In this exercise we ask at which strain along [001] under uniaxial stress the mean nearest-neighbour distance of VNiCu (Imm2) reaches 2.388 Å, within 0.005 Å. We answer it with LDA calculations in the unnamed plane-wave code. Keep in mind that results can be obtained for -3, -1.5, 0, +1.5 and +3 % only, so those are the settings we can check.

We start at -1.5 %. The result is 2.423 Å.

The value so far is too high. Since stretching a crystal usually moves its atoms apart, the next setting should be -3 %. It gives 2.388 Å. That is close enough to the target of 2.388 Å, and we can stop.